The question here is what biaxial strain in the (110) plane brings the maximum zone-centre phonon frequency without LO shift of YBi2ClO4 (P4/mmm) to 522 cm⁻¹, to within 1 cm⁻¹. Calculations with PBEsol in VASP answer it. The runs are limited to the following settings: 0, +0.75, +1.5 and +2.25 %.

The first calculation, at 0 %, gives 533 cm⁻¹.

The value from the first run is too high, and that run used the end setting of the range. So the only settings worth trying are on the opposite side. With +1.5 % the result is 526 cm⁻¹.

A linear estimate gives about +2.36 %. The closest available setting is +2.25 %, with 522 cm⁻¹.

Good enough. The search ends here, after three runs in total.